To determine at which biaxial strain in the (001) plane the volume per atom of Al2Ga2BiAs3 (Pm) comes to 26.594 Å³ (within 0.090 Å³), we performed a series of PBE calculations with GPAW. Runs can be carried out only at -1.5, 0, +1.5 and +3 %, with no intermediate settings.

We began at 0 %, which yields 26.033 Å³.

With the current value too low, the choice of the next setting follows from the fact that stretching a crystal usually gives it more volume. Accordingly, +1.5 % is calculated next and yields 26.631 Å³.

This agrees with the target of 26.594 Å³ within the tolerance, and the search therefore ends here.

By interpolating between the calculated points, we estimate that exactly 26.594 Å³ is reached near +1.41 %.